For BeSe (zinc blende), the minimum direct gap should reach 4.11 eV, within 0.01 eV. The shear strain ε_xy needed is found with PBE in the unnamed code. The choice is limited to 0, +0.29, +0.57, +0.86, +1.14, +1.43, +1.71 and +2 %, since runs are possible only there.

The search starts at 0 %, which gives 4.22 eV. At the first setting, which lies at one end of those available, the value is too high. It follows that the next candidate is +0.29 %. This run gives 4.20 eV. Through the last two results, a straight line meets the target at about +1.60 %, so the next run is at +1.71 %. It gives 4.00 eV.

By a straight line through the last two points the target lies at about +0.93 %. The run at +0.86 %, nearest to it, gives 4.14 eV. A straight line through the last two runs reaches the target at about +1.04 %. The nearest available setting, +1.14 %, gives 4.10 eV. That lies close enough to the target of 4.11 eV, and the search stops here.

Below, each run appears in the order in which it was made.

| strain (%) | minimum direct gap (eV) |
|---|---|
| 0 | 4.22 |
| 0.29 | 4.20 |
| 1.71 | 4.00 |
| 0.86 | 4.14 |
| 1.14 | 4.10 |